The task is to find, among 14 crystals of space group P3m1, one with a Young's modulus of 256 GPa within 9 GPa. The Young's modulus is calculated with PET-OMAD-S in UPET 0.3.1, candidate by candidate.

Earlier calculations give the following mean nearest-neighbour distance for the candidates:

```json
[
  {"candidate": "HfMoSi", "mean nearest-neighbour distance (Å)": 2.52},
  {"candidate": "Cd2Hg2SeS3", "mean nearest-neighbour distance (Å)": 2.55},
  {"candidate": "WMoC", "mean nearest-neighbour distance (Å)": 2.11},
  {"candidate": "AlIn2BiP2", "mean nearest-neighbour distance (Å)": 2.52},
  {"candidate": "Cd8Te3Se4S", "mean nearest-neighbour distance (Å)": 2.66},
  {"candidate": "AlGa5PN5", "mean nearest-neighbour distance (Å)": 1.97},
  {"candidate": "Si2GeSnC2", "mean nearest-neighbour distance (Å)": 1.99},
  {"candidate": "TaSi5C6", "mean nearest-neighbour distance (Å)": 1.91},
  {"candidate": "SrAlSiH", "mean nearest-neighbour distance (Å)": 2.12},
  {"candidate": "NbSiGeC", "mean nearest-neighbour distance (Å)": 2.09},
  {"candidate": "Ga5InAs5N", "mean nearest-neighbour distance (Å)": 2.37},
  {"candidate": "GaBP2", "mean nearest-neighbour distance (Å)": 2.07},
  {"candidate": "Ge5Sn7", "mean nearest-neighbour distance (Å)": 2.63},
  {"candidate": "HfMoC", "mean nearest-neighbour distance (Å)": 2.17}
]
```

Earlier results for crystals of space group P3m1 show that those with a larger mean nearest-neighbour distance mostly have a lower Young's modulus. This guides the choice.

The first calculation, for Si2GeSnC2, gives 162 GPa.

Too low. We move to a smaller mean nearest-neighbour distance and take TaSi5C6 (1.91 Å), which gives 255 GPa.

This crystal is therefore the one looked for. Search complete after two runs.